**Looking among crystals that contain sulfur for one with the wanted Sommerfeld coefficient**

Using PBEsol+DMFT in w2dynamics, the Sommerfeld coefficient of 14 crystals that contain sulfur is calculated one at a time until one comes to 1.626 mJ/(K²·mol of atoms), within 0.200 mJ/(K²·mol of atoms). The crystal structures were relaxed beforehand with a different method, r2SCAN+D3(BJ). The calculations assume a paramagnet at 600 K.

From earlier calculations, the quasiparticle mass enhancement of each candidate is already known. Here they are:

| candidate | structure | mass enhancement |
|---|---|---|
| NiS2 | CdI2 type | 1.104 |
| TiS2 | P6_3/mmc | 1.055 |
| TiWS4 | Cm | 1.042 |
| NbSn3S8 | P-3m1 | 1.213 |
| TiSeS | P6_3mc | 1.093 |
| Zr2TiVS8 | P-3m1 | 1.848 |
| TaNbS4 | P-6m2 | 1.096 |
| TiMoSe2S2 | P3m1 | 1.097 |
| TaMoS4 | P-3m1 | 1.004 |
| Nb2SO3 | Pm | 1.103 |
| NbSO | Pm | 1.107 |
| VP2S6 | R3 | 2.146 |
| Hf2VTe2S4 | C2/m | 2.955 |
| Nb2WS6 | P-6m2 | 1.145 |

Among crystals that contain sulfur, a larger quasiparticle mass enhancement has mostly gone with a larger Sommerfeld coefficient in earlier results. That helped decide which candidate to try. First came VP2S6. Its Sommerfeld coefficient came out at 7.301 mJ/(K²·mol of atoms). That is too high, so the next candidate has a smaller quasiparticle mass enhancement: TaMoS4, with 1.004. It gave 0.979 mJ/(K²·mol of atoms). A linear estimate from the last two results points to a quasiparticle mass enhancement of about 1.121. I took NbSO, the nearest of those left with 1.107, and got 1.031 mJ/(K²·mol of atoms). That is too low, so the next candidate has a larger quasiparticle mass enhancement: NbSn3S8, with 1.213. It gave 1.513 mJ/(K²·mol of atoms). That matches the target of 1.626 mJ/(K²·mol of atoms) within the tolerance, so this is the crystal I was looking for. It took four runs to find it.